At which biaxial strain in its plane does LaBr2 (single layer) have a work function of 4.004 eV? Tolerance 0.006 eV. Runs use PBEsol in ABINIT 10.8.3. Before these runs, all structures were relaxed with PBE. We can compute at 0, +1, +2 and +4 % and at no other settings.

First run at 0 %: 4.050 eV. Too high at the first run, which sat at the edge of the settings. So we can only go one way. The next run uses +2 %. Result: 3.986 eV.

By a straight line through the last two points, the target lies at about +1.4 %. The run at +1 %, the closest setting available, gives 4.016 eV. +1 % and +2 % are neighbours, and the target of 4.004 eV falls between their results. Neither is close enough. The search ends without a match. Best is +1 %, at 4.016 eV. Linear interpolation gives about +1.4 % for the target.